For ZnS (wurtzite), we look for the biaxial strain in the (0001) plane at which the c-axis lattice thermal conductivity at 300 K equals 28 W/(m K) within a tolerance of 1 W/(m K). The answer is found by running PBEsol calculations in GPAW at several settings. Calculations in this data set can be run only at 0, +1, +2 and +3 %, and no intermediate settings are available.

The initial run is made at 0 % and gives 43 W/(m K). The search began at one end of the settings, where the result turned out too high. Only one direction was left open after that, and the following run, at +2 %, gave 34 W/(m K). A straight line through the last two runs reaches the target at about +3.3 %. The nearest available setting is +3 %, and the run there gives 28 W/(m K). As this lies within the tolerance of the target, the search ended at this point.

The runs described above are summarised in the table that follows, listed in the order in which they were run.

```
strain (%)  c-axis lattice thermal conductivity at 300 K (W/(m K))
0                                                               43
2                                                               34
3                                                               28
```